We search 11 crystals that contain zinc for a density of 7.7 g/cm³, within 0.1 g/cm³, using MACE-MPA-0 calculations in MACE 0.3.16, one candidate after another. The mean atomic mass of each candidate is already known and is listed below:

| candidate | structure | mean atomic mass (u) |
|---|---|---|
| La2HfZnO6 | Fm-3m | 62 |
| ZnSnSb2 | R3m | 107 |
| PrZn5 | P6/mmm | 78 |
| Zn3N2O8 | P2_1/c | 27 |
| ZnSi2SnO7 | C2 | 32 |
| ZnInCdNi | P4mm | 88 |
| Zn2AgBiO4 | Pmc2_1 | 64 |
| ZnGeO3 | C2/c | 37 |
| La4Zn8AsP3C4 | I4mm | 65 |
| Ca5ZnO6 | P2/m | 30 |
| ZnPb3Te4 | R-3m | 150 |

In earlier results for crystals that contain zinc, crystals with a higher mean atomic mass mostly show a higher density. That is the rule used here to select candidates.

We start with ZnSnSb2. Its density comes out as 5.5 g/cm³. The result is too low, so the search moves to a higher mean atomic mass. For ZnPb3Te4, with 150 u, the value is 7.7 g/cm³. Here the search ends, since this is the crystal we wanted.